Among 14 crystals that contain tellurium, we look for one whose band gap equals 0.8 eV, within 0.1 eV, calculating one candidate after another with PBE in GPAW.

We already know the mean atomic mass of each candidate. The values follow.

| candidate | structure | mean atomic mass (u) |
|---|---|---|
| Ti4TeSe3 | P-6m2 | 69.5 |
| ScAlCdTe4 | I-4 | 99.2 |
| Mg4Te2SeS | I4/mmm | 57.9 |
| Al3Ga5Te2Se2S4 | P1 | 60.7 |
| Sb4Te3Se3 | C2/m | 110.7 |
| Pb4TeSe3 | Pm-3m | 149.2 |
| MgZn5Hg2Te8 | P3m1 | 110.8 |
| CdGe2Te3 | P-3m1 | 106.7 |
| Zn3CdTeSe2S | Cmm2 | 78.3 |
| TeSe2 | C2 | 95.2 |
| Mg4TeSe3 | P-43m | 57.7 |
| LaCoTe | half-Heusler | 108.5 |
| Ga4Te2SeS | Pm | 80.6 |
| CsGaTeSe | Pmm2 | 102.3 |

For crystals that contain tellurium, earlier results indicate that the mean atomic mass and the band gap mostly move in opposite directions. The search therefore picks candidates by their mean atomic mass.

The search begins with TeSe2. Its band gap comes out at 0.5 eV.

This is too low, so the next candidate has a lower mean atomic mass: Ga4Te2SeS, at 80.6 u. It gives 0.8 eV.

This meets the target of 0.8 eV, and the search stops after two runs.